# Which strain along [0001] under uniaxial stress gives AlGaO3 (R3c) the density we want?

For AlGaO3 (R3c), which strain along [0001] under uniaxial stress gives a density of 5.17 g/cm³, within 0.01 g/cm³? I find out by running SevenNet-l3i5 calculations in SevenNet. I can only run the calculations at -3, -1.5, 0, +1.5 and +3 %, so the answer must be picked from these settings.

At +1.5 %, the first result is 5.08 g/cm³. The value so far is too low. Since stretching a crystal usually lowers its density, I know which side to search on, and I try -1.5 % next. It gives 5.17 g/cm³. That is within the tolerance, which ends the search.